## Screening crystals of space group P4mm that contain selenium by maximum zone-centre phonon frequency without LO shift

In this exercise, the maximum zone-centre phonon frequency without LO shift of 8 crystals of space group P4mm that contain selenium is calculated one candidate at a time, using PET-OMAD-S in UPET, until one comes within 6 cm⁻¹ of 356 cm⁻¹. Earlier calculations have already provided the mean nearest-neighbour distance for all the candidates, which are listed here.

| candidate | mean nearest-neighbour distance (Å) |
|---|---|
| SrHfSb2Se2 | 2.86 |
| WMoSe6 | 2.33 |
| Cu2Ag2TeSe | 2.66 |
| Rb2Cu2TeSe | 2.86 |
| K2Cu2TeSe | 2.81 |
| Na2Cu2TeSe | 2.72 |
| Li2Cu2TeSe | 2.59 |
| Ge2Sn2SeS | 2.75 |

To guide the choice, we rely on earlier results for crystals of space group P4mm that contain selenium: where the mean nearest-neighbour distance is larger, the maximum zone-centre phonon frequency without LO shift is mostly lower. First, Cu2Ag2TeSe is calculated, giving a maximum zone-centre phonon frequency without LO shift of 161 cm⁻¹. The value lies below the target, and the next choice is therefore WMoSe6, with a smaller mean nearest-neighbour distance of 2.33 Å. Its result is 359 cm⁻¹. That is within the tolerance, so the search ends here after two runs.